# Locating the biaxial strain in the (010) plane at which Ge5C7 (Cm) reaches a target volume per atom

Search over biaxial strain in the (010) plane for Ge5C7 (Cm). Goal: volume per atom 11.959 Å³ ± 0.020 Å³. Each run uses PBEsol in the unnamed code. Runs are available only at -2.25, -1.5, -0.75 and 0 %.

First run, at 0 %: 12.237 Å³.

The last result was too high. Given that stretching a crystal usually gives it more volume, −1.5 % is chosen next. It yields 11.973 Å³. The target is 11.959 Å³, and this result is within tolerance. The search ends after two runs.